Out of 9 crystals of four elements, the aim was to find one with a mean nearest-neighbour distance of 2.6319 Å, allowing 0.0300 Å. Candidates were calculated one after another with r2SCAN in VASP. We already had the mean atomic mass for all candidates, as shown in the table.

| candidate | mean atomic mass (u) |
|---|---|
| Ba2TiSi2O8 (P4bm) | 38.98 |
| Sc4GaIn3N8 (Pm) | 44.13 |
| Cs2NiBrCl5 (I4mm) | 64.63 |
| Sc3AlInN5 (Imm2) | 34.67 |
| Ga2Cd3SnO8 (Cm) | 51.67 |
| MgMn6Ge3Sn3 (P-6m2) | 71.38 |
| Cd6HgTe6Se (Cm) | 122.83 |
| BaTiSO2 (P4/mmm) | 49.85 |
| Si4GeSnN8 (Pm) | 29.70 |

The choice was guided by earlier results for crystals of four elements: among them, a higher mean atomic mass mostly came with a larger mean nearest-neighbour distance.

1. A first run was made for Ga2Cd3SnO8, giving 2.0342 Å.
2. The value lay below the target, so the search moved to a higher mean atomic mass. For Cd6HgTe6Se, with 122.83 u, the calculation gave 2.7886 Å.
3. Since the last result was too high, a candidate with a lower mean atomic mass was taken. For MgMn6Ge3Sn3 (71.38 u), 2.6498 Å was obtained.

This crystal met the target within the tolerance, and the search ended after three runs.